## Share of Ge replaced by Sn required for a target lattice parameter c in SiGe (P-6m2)

This search looks for the share of Ge replaced by Sn that gives SiGe (P-6m2) a lattice parameter c of 6.8862 Å, with a tolerance of 0.0300 Å. All runs use r2SCAN in the unnamed code. The available settings are limited to 0, 16.7, 50, 83.3 and 100 %.

At 0 %, the first result is 6.4542 Å. With the extreme setting, the first result was too low. The search therefore continued on the one remaining side with 16.7 %, which gave 6.5408 Å.

A linear estimate from the last two results puts the target near 83 %. The closest setting is 83.3 %, which gives 6.9039 Å. The target is reached at 83.3 %, with 6.9039 Å. In total, three runs were needed.